**Finding the biaxial strain in the (001) plane that gives AlInBi2 (P-4m2) a target volume per atom**

For AlInBi2 (P-4m2), we search for the biaxial strain in the (001) plane that gives a volume per atom of 35.410 Å³ within 0.040 Å³, using PET-MAD-S 1.6 in UPET. Runs exist only at the following settings: 0, +0.8, +1.6 and +2.4 %.

The search begins at +2.4 %, which gives 35.949 Å³. The value so far is too high. Since stretching a crystal usually gives it more volume, the search moves to +0.8 %, which gives 35.437 Å³. With this result inside the tolerance, the search is complete.